## Reaching a target density in Co2NiPtSi4 (Pm) by adjusting the pressure

The question here is at which pressure the density of Co2NiPtSi4 (Pm) reaches 8.124 g/cm³, within 0.010 g/cm³. We answer it with PET-OMat-S calculations in UPET. The available settings are limited to 0, 1.5, 3, 4.5 and 6 GPa.

The first calculation is done at 0 GPa. It comes out at 7.864 g/cm³.

Our current value is too low, and pressure raises the density. The search therefore moves to 1.5 GPa, which gives 7.931 g/cm³.

A linear estimate from the last two runs points to about 5.8 GPa. The nearest setting we can use is 6 GPa, and it gives 8.118 g/cm³.

The result falls within the tolerance, so the search is finished after three runs.

The following table gathers every run described so far, listed in the order they were made.

```
pressure (GPa)  density (g/cm³)
0                         7.864
1.5                       7.931
6                         8.118
```